Finding a crystal with a set minimum direct gap among crystals that contain nitrogen

This search covers 13 crystals that contain nitrogen and looks for a minimum direct gap of 2.0 eV within 0.1 eV, using r2SCAN+rVV10 as implemented in VASP for one candidate after another. The atomic positions and cell shapes used here were obtained earlier with PBE. The candidates and their known mean atomic mass are listed in the table below.

```
candidate  structure  mean atomic mass (u)
Sc5In2N7        R-3m                    39
Sc2InN3         Immm                    41
GaN         wurtzite                    42
GaAl3N4           Pm                    26
YAl3N4          Cmmm                    28
YAlInN3         Imm2                    45
KSbN2O8          R-3                    26
Sc8AlBN10       R-3m                    27
Si5GeN8         R-3m                    23
YSc3Ga3N7       I4mm                    38
GeSn5N8           Pm                    56
AlGa2P2N        Imm2                    40
Y2Sc5N7         R-3m                    36
```

Earlier results tell us that for crystals that contain nitrogen, the minimum direct gap is mostly smaller when the mean atomic mass is higher. That guides the choice here.

Our first calculation is for GeSn5N8: 0.5 eV. That is too low, so next we take a crystal with a lower mean atomic mass: GaN, whose mean atomic mass is 42 u. It gives 2.1 eV. The result lies within the tolerance, so this crystal is the one we wanted.